Which of 12 crystals that contain gallium has a Debye temperature of 266.3 K, within 10.0 K? We answer this by calculating candidates one by one with SevenNet-l3i5+D3(BJ) in SevenNet. Below we list the mean atomic mass of all candidates, which is already known.

| candidate | structure | mean atomic mass (u) |
|---|---|---|
| Al5GaIn2Sb4As4 | P1 | 76.31 |
| Ga2SiO5 | Pnnm | 30.94 |
| YGaIn4N6 | P3 | 58.50 |
| ScGaIn4N6 | P3 | 54.83 |
| Al2GaBi3 | Imm2 | 125.10 |
| Ga3In2SbAs4 | R3m | 86.03 |
| AlGaCu2O4 | P-3m1 | 35.97 |
| AlGa2InSb4 | Cm | 96.04 |
| AlGaIn2O6 | Cm | 42.23 |
| Mg2Ga2O5 | P2_1/m | 29.78 |
| Al4GaAs4P | I-4 | 50.83 |
| GaAs | wurtzite | 72.32 |

Earlier results help here. Among crystals that contain gallium, those whose mean atomic mass is higher mostly have a Debye temperature that is lower, and this guides the choice.

Starting with Al4GaAs4P, we obtain 340.0 K.

Since the result is too high, we move to GaAs, whose mean atomic mass of 72.32 u is higher. Its result is 266.3 K.

This is the crystal we wanted, and the search ended after two runs.